Finding the pressure that gives GeBiSbSe4 (I-4m2) a chosen mean nearest-neighbour distance

The question here is at which pressure the mean nearest-neighbour distance of GeBiSbSe4 (I-4m2) reaches 2.77 Å, within 0.01 Å. I answered it with PBEsol calculations in GPAW. The calculations can only be done at 0, 2, 4 and 8 GPa.

At 4 GPa, the first run gives 2.74 Å. So far the result is too low. Since pressure usually brings the atoms closer together, the next setting should be 0 GPa. The run with 0 GPa gives 2.79 Å. The last two runs define a straight line. This line reaches the target at roughly 1.6 GPa. The run at the nearest setting, 2 GPa, gives 2.77 Å. This value is close enough to 2.77 Å. No further runs are needed.